Which of 14 crystals that contain zirconium has a band gap of 1.61 eV, within 0.10 eV? We calculate the band gap for one candidate at a time with r2SCANh in VASP 6.6.1. PBEsol was used for the relaxation that preceded these calculations.

We already have the mean atomic mass for all candidates. The table lists it.

```
candidate      structure  mean atomic mass (u)
ZrTiO4                Pc                    34
ZrCoBi      half-Heusler                   120
ZrHfTi2O8           Imm2                    41
ZrSi2O6               C2                    27
ZrHfO4            I4_1/a                    56
Zr3TiO8             C222                    37
ZrGeO4                Pc                    38
ZrHf2Pb3O9          Amm2                    81
ZrHfO4                Pc                    56
ZrTi2Pb3O9            Pm                    64
Sr2ZrO4           I4/mmm                    47
Sr2ZrHfO6          Fm-3m                    54
PbZrO3              P4mm                    69
Sr2ZrTiO6           I4/m                    41
```

A guide for crystals that contain zirconium: when the mean atomic mass is higher, the band gap is mostly smaller. Earlier results show this.

The first candidate is Sr2ZrTiO6. Its band gap comes out as 3.99 eV.

That is too high. So we take a crystal with a higher mean atomic mass: ZrHf2Pb3O9, at 81 u. It gives 3.74 eV.

We need to come down, so we choose ZrCoBi, whose mean atomic mass is higher, at 120 u. This gives 1.59 eV.

This crystal fits. No further candidate is needed.